The search covers 13 crystals that contain boron, with a band gap of 4.729 eV, within 0.200 eV, as the aim. One candidate at a time is calculated with HSE06@PBE in GPAW 26.7.0. Before these calculations, the structures were relaxed with PBE. Already known for each candidate is the mean atomic mass, listed as follows.

| candidate | mean atomic mass (u) |
|---|---|
| Y2AlBN4 (Cm) | 34 |
| BPC2 (P222_1) | 16 |
| NaBSe2 (Amm2) | 48 |
| AlB5N6 (R3) | 14 |
| GaBPN (P3m1) | 31 |
| Y2In3BN6 (Cm) | 51 |
| NaMgBO3 (C2/c) | 18 |
| InBN2 (R-3m) | 38 |
| Y2In3BP6 (Cm) | 60 |
| Al3GaB2As6 (Cm) | 52 |
| InBSbP (P3m1) | 70 |
| NbBO4 (I4_1/amd) | 28 |
| AlGaBAs3 (C222_1) | 55 |

Since earlier results for crystals that contain boron mostly pair a higher mean atomic mass with a smaller band gap, the search is steered accordingly.

First, GaBPN is calculated, giving 1.253 eV.

The result is too low, which points to a lower mean atomic mass. The next candidate is therefore AlB5N6, with a mean atomic mass of 14 u, and it gives 6.616 eV.

The last two results, joined by a straight line, point to a mean atomic mass of about 20 u. Of the remaining crystals, NaMgBO3, with 18 u, is closest and gives 5.360 eV.

Too high. Moving to a higher mean atomic mass, the next candidate is NbBO4 (28 u), which gives 4.726 eV.

With this value inside the tolerance, the search is complete after four runs.